**Tuning the minimum direct gap of Mg6ZnCdSe8 (Cmmm) by biaxial strain in the (100) plane**

The aim here is to find the biaxial strain in the (100) plane at which the minimum direct gap of Mg6ZnCdSe8 (Cmmm) reaches 0.802 eV, within 0.010 eV. The calculations use SCAN in VASP 6.6.1. Before these calculations, the structures were relaxed with a different method, LDA. The settings available for the runs were -1, -0.5, 0, +0.5 and +1 %, and no others.

At 0 %, the first calculation gives 0.750 eV. This is too low, but a single point does not show the direction, so we make a second run at +0.5 %. The result is 0.701 eV.

From the last two runs, a linear estimate gives about −0.53 %. We take the nearest available setting, −0.5 %, and obtain 0.802 eV. That meets the target: at −0.5 % the value is 0.802 eV, after three runs in total.

To keep track of them, the runs are listed here in the same order in which they were done.

\begin{tabular}{lr}
\hline
strain (\%) & minimum direct gap (eV) \\
\hline
0 & 0.750 \\
0.5 & 0.701 \\
-0.5 & 0.802 \\
\hline
\end{tabular}